Selecting one of the crystals of space group R3m by its maximum zone-centre phonon frequency without LO shift

Among 11 crystals of space group R3m, we look for one with a maximum zone-centre phonon frequency without LO shift of 319.67 cm⁻¹ ± 20.00 cm⁻¹. Candidates are calculated one by one with PET-MAD-S 1.6 in UPET 0.3.1.

The mean atomic mass of each candidate is known in advance and given below.

| candidate | mean atomic mass (u) |
|---|---|
| NaSbTeSe | 88 |
| InCuSeS | 72 |
| In4Au3P7 | 91 |
| ScZnAlO4 | 29 |
| LiPTe2 | 73 |
| Al3In2As2P3 | 55 |
| WMoC | 97 |
| AlGa3InSb5 | 96 |
| Cd5Te2Se2S | 101 |
| ZrSi8SnC10 | 28 |
| Ge9Sn | 77 |

In earlier results on crystals of space group R3m, the maximum zone-centre phonon frequency without LO shift was mostly lower for those with a higher mean atomic mass. This trend guides the choice.

1. The first calculation, for Cd5Te2Se2S, gives a maximum zone-centre phonon frequency without LO shift of 270.21 cm⁻¹.
2. The value is too low. Moving to a lower mean atomic mass, we take AlGa3InSb5, whose mean atomic mass is 96 u, and obtain 315.79 cm⁻¹.

That matches the target of 319.67 cm⁻¹, and the search among the crystals stops here.